For InAs (zinc blende), the task is to find the share of In replaced by Al at which the shear modulus comes to 35 GPa, give or take 1 GPa. The runs were done with PBEsol in Quantum ESPRESSO. Since the calculations can only be done at 0, 25, 50, 75 and 100 %, the question really comes down to which of these settings gets closest.

Starting at 25 %, the value is 29 GPa. Too low so far. To see which way the value moves, a second run was made at 75 %, with the result 36 GPa. That is within the tolerance, so the search stops here. To hit 35 GPa exactly, interpolation between the runs suggests a setting near 67.9 %.